The aim is to find the pressure at which the volume per atom of WMoTe2S2 (P-6m2) reaches 19.25 Å³, to within 0.08 Å³. The volume per atom is calculated with PBE+D3(BJ) in VASP. Calculations are available only at the following settings: 0, 2, 4 and 6 GPa.

Starting at 0 GPa, the result is 20.49 Å³. As the result to date is too high, and because pressure lowers the volume per atom, the search moves to 4 GPa. This gives 19.28 Å³. This is within the tolerance, and the search ends after two runs.